Using PBE+D3 in CP2K 2026.2, we calculate the band gap of one candidate after another from 11 crystals that contain aluminium until one comes within 0.10 eV of 0.58 eV.

Each candidate's volume per atom, known from earlier work of this kind, is given in the table that follows.

| candidate | structure | volume per atom (Å³) |
|---|---|---|
| LaAlO3 | Imma | 11.003 |
| AlIn3SbAs3 | R3m | 29.189 |
| AlGaIn2Sb4 | P-4m2 | 32.738 |
| Al2In4Sb3N3 | P3m1 | 22.895 |
| GaAlN2 | P4/mmm | 9.021 |
| Al5Hg | P2/m | 17.377 |
| MgAl2N2 | R-3m | 11.268 |
| AlSb | wurtzite | 29.779 |
| Al2SiO5 | Cmcm | 9.366 |
| AlGaSbP | Pmm2 | 24.891 |
| LaAlO3 | I4/mcm | 10.998 |

Earlier results for crystals that contain aluminium show that those with a larger volume per atom mostly have a smaller band gap. This guides the choice of the next candidate. Starting with LaAlO3 (Imma), we obtain a band gap of 3.66 eV. As the result lies above the target, the next choice is AlGaSbP, with a larger volume per atom of 24.891 Å³. It gives 0.24 eV. The last two results, taken on a straight line, point to a volume per atom of about 23.510 Å³. We therefore take Al2In4Sb3N3, whose volume per atom of 22.895 Å³ is nearest, and obtain 0.00 eV. This goes against the rule of thumb: Al2In4Sb3N3 lies further from the target than before. Volume per atom is therefore not all that matters, and we carry on. As the result lies below the target, the next choice is Al5Hg, with a smaller volume per atom of 17.377 Å³. It gives 0.00 eV. Since the value falls short of the target, the next candidate should have a smaller volume per atom. This is MgAl2N2, at 11.268 Å³, which yields 0.64 eV. This crystal meets the requirement, and the search is complete.